Screening films that contain gallium by band gap

Among 9 films that contain gallium, one with a band gap of 0.6 eV, within 0.1 eV, is wanted. The calculations are done with PBEsol in VASP, candidate by candidate.

Earlier calculations give the mean nearest-neighbour distance for every candidate, as shown in the following table.

```
candidate,crystal structure,film,mean nearest-neighbour distance (Å)
GaAlP2(11-20),R3m,7.7 Å,2.33
AlGa5P6(010),Cm,17.3 Å,2.34
AgGaS2(110),I-42d,4.0 Å,2.26
GaIn2Sb2As(010),Imm2,13.3 Å,2.62
Ga2InSb3(100),I-4m2,6.6 Å,2.69
GaPd2Sb(100),Pmn2_1,7.5 Å,2.52
Ga2In3As5(11-20),R3m,4.2 Å,2.48
ScGaN2(10-10),R-3m,5.4 Å,1.93
Ga4Sb2AsP(010),Cm,10.3 Å,2.44
```

The choice of candidate is guided by earlier results for films that contain gallium, in which a larger mean nearest-neighbour distance mostly came with a smaller band gap.

For GaPd2Sb(100), the first candidate, the calculated band gap is 0.0 eV. Since the result is below the target, we look for a smaller mean nearest-neighbour distance. AlGa5P6(010), at 2.34 Å, gives 0.9 eV. The linear estimate from the last two results is a mean nearest-neighbour distance of about 2.40 Å. The closest remaining candidate is Ga4Sb2AsP(010), with 2.44 Å, and it yields 0.6 eV. That is close enough to 0.6 eV, and the search among the crystals is complete.